### Locating the biaxial strain in the (001) plane at which ScAlGaInO6 (Cm) attains a target density

The aim is to find the biaxial strain in the (001) plane that brings the density of ScAlGaInO6 (Cm) to 4.874 g/cm³ with a tolerance of 0.010 g/cm³. Calculations are carried out at the PBEsol level in VASP. Runs are available exclusively at -1.2, 0, +1.2 and +2.4 %, and no intermediate settings were examined.

The search begins at +2.4 %, where the value is 4.796 g/cm³. The result to date is too low. It is established that stretching a crystal usually lowers its density, so the search continues with +1.2 %, for which a value of 4.877 g/cm³ is obtained.

The target is reproduced within the tolerance, and the search terminates at this point. Interpolation indicates that exactly 4.874 g/cm³ corresponds to roughly +1.24 %.